Using r2SCAN in GPAW, I look for the biaxial strain in the (001) plane at which CoNi2PtSi4 (Pm) reaches a mean nearest-neighbour distance of 2.2905 Å, within 0.0010 Å. I can run calculations only at the following settings: -1.2, 0, +1.2 and +2.4 %.

The first run, at 0 %, gives 2.2984 Å. So far the result is too high. Because stretching a crystal usually moves its atoms apart, the next run used -1.2 %. It gives 2.2906 Å. This meets the target within the tolerance, which ends the search after two runs.